Pressure as a control on the minimum direct gap of NaAuBr2 (R-3m)

Calculations with HSE06@PBE in GPAW are used to determine the pressure at which NaAuBr2 (R-3m) has a minimum direct gap of 2.05 eV, to within 0.01 eV. All calculations start from crystal structures that were first relaxed with r2SCAN. No settings other than 0, 0.5, 1 and 2 GPa were considered in the runs.

The search opens with a run at 0 GPa, which gives 2.00 eV.

Starting from an end setting, the search obtained a value below the target, so only settings on the opposite side remain under consideration. Of these, 1 GPa is taken next and gives 2.05 eV. With the result now inside the tolerance, the search ends. It required two runs in all.